Selecting one of the crystals that contain potassium by its transverse speed of sound

Which of 11 crystals that contain potassium has a transverse speed of sound of 2.6 km/s, within 0.1 km/s? We calculate the transverse speed of sound with PET-OMat-S in UPET 0.3.1, one candidate at a time.

From earlier calculations, the volume per atom of each candidate is known:

| candidate | volume per atom (Å³) |
|---|---|
| K3Na3Cu6As4 (Cm) | 22.831 |
| KMnO2 (I-42d) | 15.916 |
| KNa2P (Heusler) | 24.008 |
| K4SnP2 (R-3m) | 38.067 |
| KVH3 (cubic perovskite) | 12.076 |
| K2Li8NbVO10 (P1) | 11.070 |
| K4CdP2 (R-3m) | 36.842 |
| KPdF3 (cubic perovskite) | 15.895 |
| K4Sb3 (Cmcm) | 41.337 |
| KNa2Sb (Heusler) | 29.776 |
| K4CdAsP (R3m) | 38.167 |

Earlier results for crystals that contain potassium give a useful rule. A larger volume per atom mostly comes with a lower transverse speed of sound. So the volume per atom guides the choice. The search begins with K4CdP2, which gives 1.9 km/s. Too low. We move to a smaller volume per atom and pick KNa2P, whose volume per atom is 24.008 Å³. This gives 2.4 km/s. From a straight line through the two most recent points, a volume per atom of about 18.874 Å³ is expected to meet the target. Among those left, KMnO2 (15.916 Å³) is nearest, and its result is 2.5 km/s. So the search ends with this crystal, close enough to 2.6 km/s.